Tuning the lattice parameter c of Bi5SbTe9 (Cm) by varying the share of Te replaced by S

Runs with r2SCAN+D3(BJ) in VASP are to find the share of Te replaced by S at which the lattice parameter c of Bi5SbTe9 (Cm) is 10.826 Å, within 0.050 Å. Choice of setting is restricted to 0, 11.1, 55.6, 77.8 and 100 %.

At 55.6 % the result is 10.254 Å. Below target, direction unknown. Second run at 77.8 %: 9.953 Å.

A straight line through the last two results points to about 13 %. 11.1 % is the nearest setting and gives 10.688 Å. Moving further the same way, to 0 %: 10.813 Å. That meets the target of 10.826 Å within tolerance after four runs. Search complete.